## Searching crystals that contain manganese for a target maximum atomic spin moment

Among 12 crystals that contain manganese, we seek one whose maximum atomic spin moment equals 4.01 μB within 0.05 μB. The maximum atomic spin moment is computed with PBE in GPAW 26.7.0, for a single candidate per run. The following table gives, for each candidate, the volume per atom as found in earlier calculations.

```
candidate       structure  volume per atom (Å³)
NaMn2InSe4          I-42m                27.697
MnAuSi       half-Heusler                18.135
Na6MnCl8            Fm-3m                24.059
CsNaMnH6            F-43m                16.700
Mn3HgTe4            P-3m1                26.308
MnCo2Ge           Heusler                11.832
CaMnBi2            P4/nmm                27.395
MnFe3Co2Ni2          Fmmm                11.726
MnTl2CoBr6          P-3m1                30.634
MnAlO3                P-1                 9.750
Mn3CoTe4            P-3m1                21.283
MnSi          zinc blende                19.891
```

Among crystals that contain manganese, a larger volume per atom mostly goes with a larger maximum atomic spin moment, as earlier results show. We use this to choose which candidate to calculate.

We begin with CaMnBi2. Result: 3.58 μB. The result is below the target. We therefore choose a candidate with a larger volume per atom, namely MnTl2CoBr6 (30.634 Å³), and obtain 4.22 μB. The last two results, on a straight line, point to a volume per atom of roughly 29.571 Å³. Among those left, NaMn2InSe4 is closest (27.697 Å³). Result: 4.04 μB. This crystal is therefore the one we were looking for, and the search ends after three runs.